This search covers 13 crystals of four elements. The target is a minimum direct gap of 0.89 eV, with a tolerance of 0.06 eV, and I calculate the candidates singly with r2SCAN+D3(BJ) in GPAW. All structures were relaxed beforehand with PBEsol, and I kept them fixed for the calculations reported here.

The candidates are listed below with their known values of mean atomic mass.

```
candidate,structure,mean atomic mass (u)
AlInCu2S4,I-4,50
Cd3Hg3Se5S,P3m1,114
AlGaInSb3,P3m1,96
Ga6SbAs3P2,Cm,69
ZnAg2SnS4,I-42m,66
MgZnAsI,P3m1,73
AlInAsP,Pmm2,62
K2GaAgCl6,Fm-3m,47
AlInAsP,Pmn2_1,62
BaAlSiH,P3m1,48
AlCdSbS4,I-4,56
AlGaIn2O6,P-6m2,42
Ga3SbAsP,Cm,73
```

For crystals of four elements, the minimum direct gap is mostly smaller where the mean atomic mass is higher, according to earlier results. This guided my choice. I started with AlGaIn2O6. Its minimum direct gap comes out as 2.77 eV. Above target, so the next candidate is AlGaInSb3, with a higher mean atomic mass of 96 u. It gives 0.26 eV. Since the result is too low, I moved to MgZnAsI, whose mean atomic mass is lower at 73 u. The result is 0.89 eV. I therefore ended the search here, since this is the crystal I set out to find.